Using MACE with MACE-MPA-0, runs for Al2GaBAs4 (P-42m) at different values of biaxial strain in the (001) plane are made until the density comes within 0.01 g/cm³ of 4.34 g/cm³. Only -1.2, 0, +1.2 and +2.4 % are available as settings for the runs.

First run at 0 %: 4.29 g/cm³. Current result is too low, and stretching a crystal usually lowers its density. That points to -1.2 %, which comes out at 4.34 g/cm³. This meets the tolerance. Search finished.